A change in volume per atom of -1.2 %, within 0.1 %, is targeted for Co3IrSi3Ge (R3) by varying the pressure. All runs were made in VASP with PBEsol. Runs can only be performed at the following settings: 1.5, 3, 4.5 and 6 GPa.

The first run, at 4.5 GPa, gives -1.8 %.

Because the value lies below the target and the direction is unknown after one run, a run at 6 GPa followed. It gives -2.4 %.

The linear estimate based on the last two points is about 3.0 GPa. Since 3 GPa is the nearest setting that can be used, it was run next and yields -1.2 %.

The target of -1.2 % is thus met within tolerance, and the search stops here.

Each of the runs discussed above is collected in the table that follows, ordered as they were run.

\begin{tabular}{lr}
\hline
pressure (GPa) & change in volume (\%) \\
\hline
4.5 & -1.8 \\
6 & -2.4 \\
3 & -1.2 \\
\hline
\end{tabular}